### Search over thickness of a hydrogen-capped film with (0001) faces for a prescribed ionisation energy of C (P6_3/mmc)

The aim here is to find the thickness of a hydrogen-capped film with (0001) faces for which C (P6_3/mmc) has an ionisation energy of 3.26 eV, to within 0.02 eV. Calculations were carried out with GPAW at the r2SCAN level. Runs are available at 6.2, 8.3, 10.4 and 12.5 Å and at no other settings.

At 6.2 Å, the calculated value is 3.56 eV.

Since the first run was made at an extreme setting and the value obtained was too high, the remaining settings all lie on one side. Of these, 10.4 Å is the next, and it gives 3.25 eV.

This meets the target within the tolerance, and the search is therefore complete.